## Selection of a crystal from crystals of space group Cmc2_1 by its effective electron mass

This section identifies a crystal among 16 crystals of space group Cmc2_1 whose effective electron mass equals 0.39 mₑ within 0.03 mₑ. Each candidate is calculated in turn with PBEsol in the unnamed code. Earlier calculations give the following values of minimum direct gap for the candidates.

| candidate | minimum direct gap (eV) |
|---|---|
| Ag2SiSe3 | 0.67 |
| SrZnF4 | 4.66 |
| ZnPbF4 | 4.77 |
| Al3P2N | 1.99 |
| Ge2As2O | 0.79 |
| B3P2N | 1.71 |
| Al2GaN3 | 3.29 |
| MgZn2Se2S | 1.96 |
| Ti2N2O | 2.19 |
| Sr2ZnAsP | 0.53 |
| Hf2N2O | 3.36 |
| Ga2BP3 | 1.40 |
| Ge2N2O | 2.91 |
| Mg2AsN3 | 2.79 |
| MgPb2Se2S | 1.00 |
| BaZnF4 | 4.69 |

Earlier results for crystals of space group Cmc2_1 show that those with a larger minimum direct gap mostly have a larger effective electron mass, and this guides the choice of candidates.

1. For Hf2N2O, the first candidate, the calculation gives 0.83 mₑ.
2. The result lies above the target, which points to MgPb2Se2S with its smaller minimum direct gap of 1.00 eV. It yields 0.18 mₑ.
3. From a straight line through the two most recent results, the target corresponds to a minimum direct gap of about 1.76 eV. The closest remaining crystal is B3P2N (1.71 eV), with a result of 0.37 mₑ.

The crystal thus meets the target of 0.39 mₑ, and no further candidate is needed.